The question is simple: for which share of S replaced by Se does the volume per atom of SiS2 (CdI2 type) come to 18.08 Å³, within a margin of 0.20 Å³? Calculations with LDA in VASP supply the answer. Any answer has to come from a short list, since runs are available at 0, 25, 50, 87.5 and 100 % and nowhere in between.

We begin at 50 %, which yields 19.17 Å³. The result lies above the target. To learn which way to move, we need a second point, so the next run is at 25 %. It comes out at 18.38 Å³. The last step went the right way but not far enough, so the next run is at 0 %, further on. It gives 17.52 Å³. No available setting hits the target. The neighbouring settings 0 % and 25 % bracket 18.08 Å³, yet both miss it by more than the tolerance allows. The nearest result comes from 25 %, with 18.38 Å³. Interpolating linearly between them puts the target at roughly 16 %.